## Locating a chosen elastic constant C11 among crystals with the wurtzite structure

The search concerns 13 crystals with the wurtzite structure, and the goal is an elastic constant C11 of 78 GPa, within 10 GPa. With SevenNet-l3i5 in SevenNet 0.13.0, the candidates are calculated one at a time. For every candidate the mean nearest-neighbour distance is already known from earlier calculations. The table below collects these values.

| candidate | mean nearest-neighbour distance (Å) |
|---|---|
| CdSe | 2.69 |
| WN | 2.01 |
| CuCl | 2.33 |
| CuBr | 2.46 |
| InSb | 2.87 |
| GaN | 1.97 |
| SiSn | 2.63 |
| CdS | 2.57 |
| MoN | 1.99 |
| SiGe | 2.42 |
| CuI | 2.62 |
| CdTe | 2.87 |
| SiC | 1.89 |

For crystals with the wurtzite structure, earlier results link a larger mean nearest-neighbour distance to a lower elastic constant C11 in most cases. The choice of the next candidate follows this rule. The first candidate is WN, whose elastic constant C11 comes out at 379 GPa. This is too high, so a crystal with a larger mean nearest-neighbour distance comes next: CdSe, with 2.69 Å. It gives 63 GPa. According to a straight line through the two most recent results, the target corresponds to a mean nearest-neighbour distance of about 2.66 Å. Of the crystals not yet calculated, SiSn, with 2.63 Å, lies nearest, and it gives 85 GPa. With this result inside the tolerance, the search among the crystals stops here.